We search for the biaxial strain in the (100) plane that brings the volume per atom of Mg4Si2GeSnO12 (P1) to 12.05 Å³. The tolerance is 0.02 Å³. All runs use PBEsol in VASP. The settings available for runs are -1, 0, +1 and +2 %, and no others.

A run at 0 % comes first. It gives 11.91 Å³.

So far the result is too low. Since stretching a crystal usually gives it more volume, the next run uses +1 %. The result is 12.05 Å³. This is within the tolerance of the target, 12.05 Å³. The search ends here, after two runs.